Aim of this series: the biaxial strain in the (001) plane giving Si2Ge3Sn (Cc) a strain normal to the plane of 0.28 % within 0.06 %, found from runs with r2SCAN in GPAW. Only the settings -1.5, -0.75, +0.75 and +1.5 % were available for runs.

First run at +1.5 %: -0.56 %. So far the result was too low. It is known that a crystal that is stretched in a plane usually gets thinner across it. On that basis -0.75 % was chosen next. It gave 0.29 %. With 0.29 % at -0.75 %, the target was met. Search complete after two runs.